**The volume per atom of ScInS2 (P6_3/mmc) as a function of the biaxial strain in the (10-10) plane**

Our aim is a volume per atom of 22.200 Å³ for ScInS2 (P6_3/mmc), within 0.030 Å³, by choosing the biaxial strain in the (10-10) plane. We find the right setting through r2SCAN calculations done with the unnamed code. We are restricted here to a fixed set of settings, namely -1, -0.5, 0, +0.5 and +1 %.

We begin at −0.5 %, which gives 22.361 Å³.

The result is too high. Physics helps with the next choice here: stretching a crystal usually gives it more volume. Following this, we move to −1 %, which gives 22.205 Å³. With 22.205 Å³ at −1 %, the target of 22.200 Å³ is met. This took two runs in all.